The biaxial strain in the (001) plane is sought at which Zr2InCoNi (Cmmm) has an in-plane stress of 1.011 GPa (tolerance 0.300 GPa). Runs are done with PET-OMat-S in UPET. Runs can only be made at the following settings: -1.5, -0.75, +0.75 and +1.5 %.

Starting at +1.5 %, the result is 2.426 GPa. Status: the value is too high. It is known that more stretching needs more tensile stress. Setting −0.75 % lies on the side this indicates, and its result is −1.266 GPa. A straight line through the last two runs reaches the target at about +0.64 %. The nearest available setting, +0.75 %, gives 1.198 GPa. This is within tolerance of the target, and the search ends.